Question: at which biaxial strain in the (0001) plane does the volume per atom of La2LuAlO6 (R-3) reach 12.78 Å³, within 0.02 Å³? Calculations with PET-OMat-S in UPET are used to find out. We can set up runs at -2.25, -1.5, -0.75 and 0 % and at no other setting.

Beginning with 0 %, the value comes out at 12.90 Å³. Stretching a crystal usually gives it more volume. With the value too high, that points to -1.5 % as the next setting. Result: 12.68 Å³.

Drawing a straight line through the two latest results points to roughly -0.82 %. At -0.75 %, the nearest setting, the value is 12.78 Å³. That is within the tolerance of the target, so the search stops here.

In the order they were carried out, the runs were as follows.

| strain (%) | volume per atom (Å³) |
|---|---|
| 0 | 12.90 |
| -1.5 | 12.68 |
| -0.75 | 12.78 |